Sought: a crystal among 9 crystals that contain yttrium whose formation energy is -1.096 eV/atom, within 0.090 eV/atom. The formation energy is obtained with PBEsol in GPAW, for one candidate at a time.

The following table gives the known mean atomic mass of each candidate.

```
candidate     structure  mean atomic mass (u)
YAlPt             P-62m                103.66
CeYAg2Se4          C2/m                 95.08
YPt4B            P6/mmm                146.67
YSc3In2P2N4        C2/m                 47.62
Y4TaNb2SbO16         C2                 45.84
YN            rock salt                 51.46
Y2AgAuSb4         P-4m2                121.21
YSnSbS4           I-4m2                 65.37
YAlO3              R-3c                 32.78
```

In the earlier results for crystals that contain yttrium, the formation energy was mostly higher for crystals whose mean atomic mass is higher. This trend guided the order in which candidates were examined. The search begins with YN, which gives -1.870 eV/atom. The last value lies below the target. Moving to a higher mean atomic mass, CeYAg2Se4 (95.08 u) is calculated, and -1.094 eV/atom is obtained. The target of -1.096 eV/atom is matched within the tolerance by this crystal, and the search was closed after two runs.